Out of 12 crystals of space group I-4m2 that contain phosphorus, one with a band gap of 1.65 eV is wanted, within 0.07 eV. The band gap of each candidate is calculated separately, with r2SCAN in VASP 6.6.1.

The following table gives the mean atomic mass of every candidate. These values are known beforehand.

| candidate | mean atomic mass (u) |
|---|---|
| Al3Sb2P | 59.2 |
| Sc2AsPO8 | 27.0 |
| AlIn2Sb2P | 88.5 |
| Ga2InAs2P | 72.5 |
| In2BP3 | 55.6 |
| AlIn2Bi2P | 117.6 |
| Al4GaAs3P2 | 46.4 |
| AlIn2As2P | 72.9 |
| In2BBi2P | 114.9 |
| AlB2P3 | 23.6 |
| Al2In3P5 | 55.3 |
| Al3As2P | 43.6 |

Since earlier results for crystals of space group I-4m2 that contain phosphorus mostly pair a higher mean atomic mass with a smaller band gap, the mean atomic mass of each candidate serves as a guide to its band gap. The search begins with Ga2InAs2P. Its band gap is 0.84 eV. This is too low, so the next candidate has a lower mean atomic mass: Al2In3P5, whose mean atomic mass is 55.3 u. It gives 1.66 eV. With this result, the search for a crystal near 1.65 eV is complete.